The question was which of these 10 films with (001) faces that contain germanium reaches an ionisation energy of 4.95 eV, give or take 0.10 eV. I worked through them one by one with r2SCAN in the unnamed plane-wave code.

Here is the band gap for each candidate, taken from earlier calculations:

| candidate | crystal structure | film | band gap (eV) |
|---|---|---|---|
| ZnGeO3(001) | Pnma | 5.0 Å | 2.1 |
| HfGeO4(001) | I4_1/a | 10.6 Å | 4.5 |
| Ge2SnO6(001) | C2/c | 5.3 Å | 1.8 |
| Si3Ge2(001) | C2/m | 10.7 Å, H-capped | 1.5 |
| Ti2GeSnO8(001) | Immm | 9.8 Å | 1.8 |
| GeN2(001) | Pa-3 | 4.7 Å | 1.5 |
| GeSnO4(001) | P2_1/c | 10.3 Å | 1.7 |
| SrCoGe2O6(001) | C2/c | 7.9 Å | 1.8 |
| SiGe(001) | C2/c | 7.2 Å, H-capped | 1.2 |
| Al2Ga2GeO8(001) | C2/m | 7.6 Å | 2.0 |

From what we already know about films with (001) faces that contain germanium, a higher ionisation energy usually comes with a larger band gap. That guided the next pick.

I started with SiGe(001), whose ionisation energy came out at 4.68 eV. As the last result was too low, the search moved to a larger band gap and took Si3Ge2(001) (1.5 eV), giving 5.01 eV. That makes this the crystal I was after, matching 4.95 eV closely enough.